Setting the volume per atom of BaF2 (fluorite) through the choice of pressure

Task: find the pressure at which BaF2 (fluorite) has a volume per atom of 18.182 Å³ ± 0.090 Å³, using PBEsol in VASP 6.6.1. Runs can be done only at 0, 2, 4, 6 and 8 GPa.

The first run, at 0 GPa, gives 19.203 Å³. The current result is too high. Because pressure lowers the volume per atom, the step goes to 2 GPa. It gives 18.634 Å³. A straight line through the last two results points to roughly 3.6 GPa. We take 4 GPa, the nearest setting available, and get 18.163 Å³. The result is close enough to 18.182 Å³, and the search ends here.